Among 13 crystals that contain molybdenum, we search for one with a Fermi velocity of 2.05 ×10⁵ m/s, within 0.20 ×10⁵ m/s, calculating each candidate in turn with MS2 in VASP. All calculations start from crystal structures that PBE has already relaxed. The search can draw on the mean atomic mass, known for all candidates and listed below.

```
candidate  structure  mean atomic mass (u)
TaMoN2         P-6m2                  76.2
MnMoN2         P-6m2                  44.7
TiMoC           P3m1                  51.9
WMoN2          P-6m2                  77.0
HfMoC           P3m1                  95.5
NbMoN2         P-6m2                  54.2
ZrMoN2         P-6m2                  53.8
CrMoC           P3m1                  53.3
WMoN2           P3m1                  77.0
RuMo          P4/mmm                  98.5
VMoN2          P-6m2                  43.7
NbMoCN           R3m                  53.7
WMo             R-3m                 139.9
```

Earlier data on crystals that contain molybdenum suggest that the mean atomic mass and the Fermi velocity rise together: a higher mean atomic mass mostly comes with a higher Fermi velocity. The choice of candidates follows this.

First up is MnMoN2, yielding 1.68 ×10⁵ m/s. To raise the value, we try CrMoC, with a mean atomic mass of 53.3 u, which is higher. It returns 4.34 ×10⁵ m/s. To bring the value down, we try TiMoC, with a mean atomic mass of 51.9 u, which is lower. It returns 1.99 ×10⁵ m/s. This is the crystal the search is after, found after three runs.